# Finding a target density of states near the Fermi level among crystals that contain tantalum

This page records a search among 10 crystals that contain tantalum for a density of states near the Fermi level of 1.4 states/eV per atom, within 0.1 states/eV per atom. Each candidate is calculated in turn with LDA in GPAW 26.7.0.

For reference, mean nearest-neighbour distance is listed below for all candidates, taken from calculations made earlier.

```
candidate           mean nearest-neighbour distance (Å)
Ba2TaFeO6 (P4/mmm)                                2.113
TaW2Mo (Pmmm)                                     2.722
TaSnS4 (P-6m2)                                    2.511
TaRu3 (Cu3Au type)                                2.706
TaMnAlRu (F-43m)                                  2.593
TaWSe2S2 (P3m1)                                   2.454
TaSi3Ge2C2 (P3m1)                                 2.047
ZrTaC2 (P4/mmm)                                   2.249
TiTa (P3m1)                                       2.834
Ti3TaSi4 (Pmmm)                                   2.569
```

Among crystals that contain tantalum, a larger mean nearest-neighbour distance has mostly been found together with a higher density of states near the Fermi level in earlier results. The choice of the next candidate was guided by this.

1. For TaSnS4, the first candidate, a density of states near the Fermi level of 0.5 states/eV per atom is calculated.
2. With the result below the target, TiTa is calculated next, as its mean nearest-neighbour distance of 2.834 Å is larger. This yields 1.4 states/eV per atom.

With this, the sought crystal is found, and no further candidates were calculated.